Ti4Al3Ga (Pmmm): finding the right share of Ti replaced by Zr for a target shear modulus

Here's the question. At what share of Ti replaced by Zr does the shear modulus of Ti4Al3Ga (Pmmm) reach 55.78 GPa, within 0.40 GPa? We answer it with MACE-MPA-0 calculations in MACE. The choices are 25, 50, 75 and 100 %. Those are the only settings we can run.

At 50 %, the result is 61.27 GPa. That's our starting point. The value is too high. To see which way it moves, we need a second run. At 25 % it's 64.72 GPa. The straight line through the last two results reaches the target near 90 %. So next is 100 %, the closest we have. That gives 55.92 GPa. That is close enough to 55.78 GPa. The search is done after three runs.